Finding the shear strain between [001] and [110] at which Si (diamond) reaches the wanted minimum direct gap

Using G0W0@PBE in ABINIT, I looked for the shear strain between [001] and [110] that brings the minimum direct gap of Si (diamond) to 2.79 eV, to within 0.03 eV. Before these calculations, the structures had been relaxed with PBEsol. I should say that runs are possible at 0, +1.5, +3 and +4.5 % and at nothing in between.

The first setting tried was 0 %, and it gave 3.17 eV. Next comes +3 %, with a result of 2.81 eV. The reason for this choice is that the first run, at an end of the available settings, gave a value that was too high, which leaves only one side open. That meets the target within the tolerance, so there was no need to go further. In all, the search used two runs.